The aim was to find the pressure that brings the lattice parameter c of CuScO2 (R-3m) to 17.0715 Å, within 0.0040 Å. I calculated it with r2SCAN in VASP. I can only run the calculation at the following settings: 0, 1.5, 3, 4.5 and 6 GPa.

I started at 0 GPa, which gives 17.0953 Å.

The current value is too high. From physics, pressure usually shortens the lattice parameters. The next setting is therefore 3 GPa, and there the value is 17.0526 Å.

A straight line through the two latest runs points to about 1.7 GPa. The nearest available setting is 1.5 GPa, where I obtained 17.0733 Å.

That result lies close enough to the target of 17.0715 Å, and the search stops after three runs.